Finding the biaxial strain in the (001) plane that gives Sr4P2O (I4/mmm) a target volume per atom

Target: a volume per atom of 27.91 Å³ ± 0.09 Å³ for Sr4P2O (I4/mmm). The setting varied is biaxial strain in the (001) plane, and each run is a PBE calculation in Quantum ESPRESSO 7.5. The available settings are limited to 0, +1.5, +3 and +4.5 %.

At 0 %, the starting point, the result is 26.65 Å³.

The current value is too low, and stretching a crystal usually gives it more volume. The search therefore continued with +3 %, which produced 27.86 Å³.

That lies close enough to 27.91 Å³, and the search stops after two runs.